**Which strain along [110] under uniaxial stress gives PbTiO3 (P4mm) the wanted phonon-limited hole mobility at 300 K along the stress**

The question was at which strain along [110] under uniaxial stress the phonon-limited hole mobility at 300 K along the stress of PbTiO3 (P4mm) reached 83.7 cm²/(V s), within 0.5 cm²/(V s). We answered it with r2SCAN calculations in VASP. Mobilities combine HSE06 bands (VASP) with GGA electron–phonon couplings (Quantum ESPRESSO). The available settings were -0.75, 0, +0.75 and +1.5 %. No others could be used.

We started at 0 %. The result was 77.1 cm²/(V s).

That was too low. One run did not show which way to go, so we tried +1.5 %. It gave 83.9 cm²/(V s).

The result was close enough to the target of 83.7 cm²/(V s). The search ended after two runs.